# Which shear strain between [0001] and [11-20] gives Si3N4 (P31c) the wanted band gap

The target was a band gap of 4.42 eV for Si3N4 (P31c), within 0.01 eV, reached by varying the shear strain between [0001] and [11-20]. The calculations used LDA in SIESTA. The calculations used structures relaxed beforehand with HSE06. Runs were possible only at 0, +1.8, +3.6 and +5.4 %.

At 0 %, the first run gave 4.50 eV.
Since the opening run sat at the edge of the available settings and came out too high, only one direction was left to search. +1.8 % followed and returned 4.47 eV.
A straight line through the two latest runs gave about +4.8 % for the target, so the next run was at +5.4 %, the closest available. It gave 4.36 eV.
A straight line through the last two runs reached the target at about +3.4 %. The nearest available setting, +3.6 %, gave 4.42 eV.
This was close enough to 4.42 eV to end the search. In total it took four runs.